**Tuning the gap between filled and empty levels of BeCl2 (Ibam) by share of Cl replaced by Te**

The goal is a gap between filled and empty levels of 1.39 eV for BeCl2 (Ibam), within 0.08 eV. The setting varied is the share of Cl replaced by Te. Calculations use r2SCAN+D3(BJ) in GPAW 26.7.0. The available settings are limited to 0, 5, 12.5 and 25 %.

The search starts at 0 %. The result is 7.04 eV. An extreme setting was used first. Its result is too high. This leaves the settings on one side only. The workflow selects 12.5 % from them and obtains 1.18 eV. One result at 0 % and one at 12.5 % lie on either side of the target. A run at 5 % falls between these settings. Its result is 1.38 eV. The result is close enough to the target. The search finishes after three runs.